# Which pressure gives Sr2HfPbO6 (Fm-3m) the band gap we want?

At which pressure does the band gap of Sr2HfPbO6 (Fm-3m) reach 4.11 eV, to within 0.01 eV? Calculations with mBJ in VASP can answer that. These values rest on structures that had already been relaxed with a different method, r2SCAN. Runs are possible at 0, 1.5, 3 and 4.5 GPa, and at no other settings.

A first calculation is made at 0 GPa. It returns 3.92 eV. With the first run at a limit of the range and its value too low, the remaining candidates all lie on one side. Trying 3 GPa next gives 4.12 eV. That is within the tolerance, so the search ends after two runs. Strictly, interpolation between the runs suggests 4.11 eV is hit at about 2.85 GPa.